Finding the strain along [0001] under uniaxial stress that gives Si3C (P3m1) a chosen Fermi velocity

Our task is to find the strain along [0001] under uniaxial stress at which Si3C (P3m1) has a Fermi velocity of 6.4 ×10⁵ m/s, within 0.1 ×10⁵ m/s. Calculations with PBEsol, run in GPAW, will answer it. Only the settings -2.4, -1.2, 0, +1.2 and +2.4 % are open to calculation, and no values in between can be tried.

The first run, at 0 %, gives 5.8 ×10⁵ m/s.

Too low, then. One point says nothing about direction, so we add a run at +2.4 % and obtain 6.4 ×10⁵ m/s.

That is close enough to the target of 6.4 ×10⁵ m/s, so we stop.